Goal: the biaxial strain in its plane that brings the ionisation energy of TiSnS4 (single layer) to 6.91 eV, within 0.02 eV. Each run is a calculation with HSE06 in VASP. Before these calculations, all structures were relaxed with PBE. For reference, the settings that can be run are -2, -1, 0, +1 and +2 %. Values in between cannot be computed directly.

First run: at -2 %, the value is 6.80 eV. Only one direction is open now. The first run used the setting at the edge of the range and fell short, so the next run uses -1 %. Its result is 6.91 eV. This lies within the tolerance of the target, so the search ends here.